# Finding the biaxial strain in the (0001) plane at which HfTi2Mo3N6 (P3m1) reaches a target in-plane stress

At which biaxial strain in the (0001) plane does the in-plane stress of HfTi2Mo3N6 (P3m1) reach −9.7 GPa, within 0.9 GPa? Calculations with r2SCAN in VASP answer this. Calculations can be done at -1.6, -0.8, +0.8 and +1.6 % and at no other setting.

At +1.6 %, the first run gives 7.8 GPa.

It is known that more stretching needs more tensile stress. With the current value too high, the search continues at +0.8 %, which yields 4.1 GPa.

A linear estimate from the last two runs puts the target at about −2.18 %. The nearest available setting, −1.6 %, gives −9.6 GPa.

The result lies close enough to −9.7 GPa, so the search stops after three runs.